## Locating a prescribed maximum zone-centre phonon frequency without LO shift within a set of crystals of space group R3m

Out of 12 crystals of space group R3m, one is sought whose maximum zone-centre phonon frequency without LO shift equals 750.5 cm⁻¹ within 20.0 cm⁻¹. The maximum zone-centre phonon frequency without LO shift is computed candidate by candidate with PBEsol in VASP 6.6.1.

The volume per atom of every candidate is known from earlier calculations. The following table collects these values.

```
candidate    volume per atom (Å³)
TaVMoC2                     11.26
HgCdTe2                     34.41
ZnCdTe2                     31.01
GeSn3S4                     23.26
Al4GaAsP4                   20.87
Cd5TeSeS3                   27.21
Li2ZnCdP2                   16.82
Mg2ZnCd2Te5                 32.61
Y2AlInN4                    12.38
Mg3Al2O6                    10.51
Al3In2SbAs4                 26.19
Hg2TeSe                     31.78
```

Among crystals of space group R3m, a larger volume per atom mostly goes with a smaller value of the maximum zone-centre phonon frequency without LO shift, according to earlier results. The search uses this relation. First, Al4GaAsP4 is examined. Its maximum zone-centre phonon frequency without LO shift is 465.3 cm⁻¹. This result is too low. A crystal with a smaller volume per atom is taken next. This is Mg3Al2O6, with a volume per atom of 10.51 Å³, and it gives 740.0 cm⁻¹. With this result the sought crystal is found. The search is complete.